## Finding the share of F replaced by H that gives CaF2 (fluorite) a chosen mean nearest-neighbour distance

At which share of F replaced by H does the mean nearest-neighbour distance of CaF2 (fluorite) reach 2.350 Å, to within 0.001 Å? Calculations with PBEsol in VASP are used to find out. The choice of settings is limited to 0, 37.5, 50, 87.5 and 100 %, and no further values can be calculated.

The search starts at 50 %. The result there is 2.337 Å. The result falls short of the target, but it does not tell us which way to go. A second run at 87.5 % gives 2.326 Å. Drawing a straight line through the last two results, we expect the target at about 6 %. The nearest setting we can use is 0 %. It gives 2.350 Å. The value lies inside the tolerance, so the search finishes with three runs.